# Choosing biaxial strain in the (001) plane to set the mean nearest-neighbour distance of AlGa3In4N8 (Pm)

Using PET-OMAD-S in UPET, I look for the biaxial strain in the (001) plane at which AlGa3In4N8 (Pm) reaches a mean nearest-neighbour distance of 2.0062 Å, within 0.0010 Å. Available settings: -2, -1, 0, +1 and +2 %. Calculations at other settings are not possible.

At 0 %, the result is 1.9993 Å.
The value so far is too low. Since stretching a crystal usually moves its atoms apart, I moved to +2 %, which gives 2.0116 Å.
The linear estimate from the last two runs is about +1.1 %. I run the closest setting, +1 %, and get 2.0056 Å.
It matches the target of 2.0062 Å within the tolerance. Search complete.